**Tuning the maximum zone-centre phonon frequency without LO shift of GeAsSe (single layer) by biaxial strain in its plane**

At which biaxial strain in its plane the maximum zone-centre phonon frequency without LO shift of GeAsSe (single layer) reaches 313.5 cm⁻¹, within 0.5 cm⁻¹, is determined below by a series of PET-MAD-S 1.6+D3(BJ) calculations in UPET. The available runs are restricted to the settings 0, +1, +2 and +3 %.

The search starts at +1 %, where the result is 309.6 cm⁻¹. The value is too low, but one run alone does not indicate the direction of change, so a second run follows at +2 %, giving 306.0 cm⁻¹. From the last two runs, a linear estimate puts the target at approximately −0.1 %. The next run is therefore at 0 %, the nearest setting available, and gives 313.6 cm⁻¹. This meets the target within the tolerance, and the search is concluded.